**Search among lead-doped crystals by substitution energy**

Which of 16 lead-doped crystals has a substitution energy of 1.535 eV, within 0.100 eV? The substitution energy is calculated for one candidate at a time with PET-OMat-S in UPET 0.3.1. For each candidate, earlier calculations provide the distance to the site's neighbours:

| candidate | crystal structure | defect | mean distance to neighbours (Å) |
|---|---|---|---|
| LiGeB4 | Pmmm | Pb-doped, cell of 24 atoms | 2.7589 |
| Ba2NaLiH6 | Fm-3m | Pb-doped, cell of 40 atoms | 2.2876 |
| Mg2WB6 | P6/mmm | Pb-doped, cell of 36 atoms | 2.6905 |
| Li2InPd | F-43m | Pb-doped, cell of 32 atoms | 2.8165 |
| Al2CoAg | P4/mmm | Pb-doped, cell of 32 atoms | 2.6973 |
| LiZnP | half-Heusler | Pb-doped, cell of 48 atoms | 2.7375 |
| GaCuSe2 | I-42d | Pb-doped, −1.6% biaxial strain in the (001) plane, cell of 32 atoms | 2.8780 |
| SrHfO3 | I4/mcm | Pb-doped, cell of 40 atoms | 2.8026 |
| GaInAsP | Pmm2 | Pb-doped, −1% biaxial strain in the (001) plane, cell of 32 atoms | 2.6929 |
| AlGa5Sb3As3 | R3 | Pb-doped, cell of 24 atoms | 2.8712 |
| Li2MgBi | P4/mmm | Pb-doped, cell of 32 atoms | 3.1005 |
| Mg2Hg | Pnma | Pb-doped, cell of 24 atoms | 3.1306 |
| Al | I4/mmm | Pb-doped, cell of 36 atoms | 3.0102 |
| CaCuP | P6_3/mmc | Pb-doped, cell of 24 atoms | 2.6670 |
| InBN2 | P-4m2 | Pb-doped, cell of 32 atoms | 2.1857 |
| Ga8SbAs7 | R3m | Pb-doped, cell of 48 atoms | 2.7575 |

Guiding the choice is a trend seen in earlier results for lead-doped crystals: a larger distance to the site's neighbours mostly goes with a lower substitution energy. For Pb-doped Ba2NaLiH6, the first candidate, the result is 2.750 eV. For Pb-doped Mg2WB6, chosen for its larger distance to the site's neighbours of 2.6905 Å after a result that was too high, the calculation gives 3.733 eV. Against the rule of thumb, Pb-doped Mg2WB6 moved the result away from the target. Clearly the distance to the site's neighbours is not the only factor, and the search goes on. Since the result is too high, the next candidate has a larger distance to the site's neighbours. Pb-doped Mg2Hg, with 3.1306 Å, gives 0.539 eV. The last two results, joined by a straight line, point to a distance to the site's neighbours of about 2.9934 Å. Taking Pb-doped Al (3.0102 Å), the closest remaining, gives 1.470 eV. That is close enough to 1.535 eV, so the search stops after four runs.